Aim: find the share of Mg replaced by Cd at which Mg3Zn5O8 (Pm) has a volume per atom of 13.25 Å³ (tolerance 0.06 Å³). Method: AM05, run in SIESTA. Possible settings for the runs: 0, 33.3, 66.7 and 100 % only.

Run 1, at 33.3 %, gives 12.40 Å³.

Since the value is too low and one run cannot show the trend, a run at 0 % follows. It gives 11.98 Å³.

Reversed direction after a step the wrong way. The run at 66.7 % gives 12.81 Å³.

Moving on in the same direction to 100 %, since the last step fell short, gives 13.25 Å³.

Result at 100 % is 13.25 Å³, which is within tolerance. Stopping here, four runs in all.